# Share of Ag replaced by Na needed to reach a target lattice parameter a in Ag2GeS3 (Cmc2_1)

For Ag2GeS3 (Cmc2_1), the question is which share of Ag replaced by Na gives a lattice parameter a of 12.0661 Å, within 0.0700 Å. Calculations with r2SCAN, run in VASP 6.6.1, are used to answer it. Keep in mind that runs exist only for 0, 25, 50, 75 and 100 %, so the answer must be one of these settings.

We begin at 50 %, where the calculation gives 12.3857 Å.
This is too high, and with only one run it is not yet clear which way to go. A second run is therefore made at 0 %, giving 11.8021 Å.
The last two results, joined by a straight line, reach the target at about 23 %. Taking the nearest available setting, 25 %, gives 12.1096 Å.
Since this lies within the tolerance, the search is finished.

For reference, the runs described in this section are listed below in the order they were performed.

| share replaced (%) | a (Å) |
|---|---|
| 50 | 12.3857 |
| 0 | 11.8021 |
| 25 | 12.1096 |